The aim was to find the pressure that brings the band gap of Ga5InAs3P3 (P3m1) to 1.514 eV, within 0.020 eV. The calculations used HSE06@PBE in GPAW. The crystal structures had been relaxed beforehand with a different method, PBE. Calculations are available only at 0, 1.5, 3 and 4.5 GPa.

The initial run at 0 GPa resulted in 1.196 eV. At the end of the range, the first run fell short of the target. This leaves only settings on one side as candidates. We therefore turn to 1.5 GPa. It gives 1.363 eV.

A linear estimate from the last two runs places the target near 2.9 GPa. We used the nearest available setting, 3 GPa, and obtained 1.514 eV. The run at 3 GPa gave 1.514 eV, which meets the target of 1.514 eV. The search took three runs.